# Matching a target mean nearest-neighbour distance within crystals that contain cobalt

The task is to find, among 10 crystals that contain cobalt, one with a mean nearest-neighbour distance of 2.1912 Å, to within 0.0100 Å. Each candidate needs its own optPBE-vdW calculation in VASP.

Here is the known mean atomic mass of each candidate.

| candidate | structure | mean atomic mass (u) |
|---|---|---|
| CrCo2S4 | P-42m | 42.6 |
| CrCoCuS4 | P222 | 43.2 |
| CaCoNiSi2 | I-4m2 | 42.8 |
| Al2Co4Si3Ge | Cm | 44.7 |
| CaCoNiSn2 | I-4m2 | 79.0 |
| Al3CoNiRu | P3m1 | 49.9 |
| CaCoNiGe2 | I-4m2 | 60.6 |
| TiCoSiGe | Pmn2_1 | 51.9 |
| CoGe | C2/m | 65.8 |
| CoGe | P2_13 | 65.8 |

Among crystals that contain cobalt, those with a higher mean atomic mass mostly have a larger mean nearest-neighbour distance in earlier results, and this guides our choice. For TiCoSiGe, the first candidate, you obtain 2.4251 Å. Since the value exceeds the target, CrCo2S4 comes next, with a lower mean atomic mass of 42.6 u. It gives 2.1616 Å. The last two points suggest, on a straight line, a mean atomic mass of roughly 43.6 u. Among the remaining crystals CrCoCuS4 is closest, at 43.2 u. Its result is 2.1846 Å. The value is close enough to 2.1912 Å, so this crystal is the answer.